Tuning the lattice thermal conductivity at 300 K of SnO2 (rutile) by changing the biaxial strain in the (100) plane

Our goal was a lattice thermal conductivity at 300 K of 32.7 W/(m K), within 0.3 W/(m K), for SnO2 (rutile). The question was which biaxial strain in the (100) plane gave this, and we found out by calculation with PET-OMat-S+D3(BJ) in UPET 0.3.1. We restricted ourselves to -0.75, 0, +0.75 and +1.5 %, because no calculations could be carried out at any other setting.

The first run, at -0.75 %, gave 38.6 W/(m K). We had started at one end of the range, and the result there was already too high. Because no setting lay further out on that side, the search could only continue in the other direction. The next run used 0 % and returned 38.0 W/(m K). We had moved the right way but not far enough. The next run, further on at +1.5 %, gave 32.9 W/(m K). This met the target of 32.7 W/(m K) within the tolerance, so we stopped.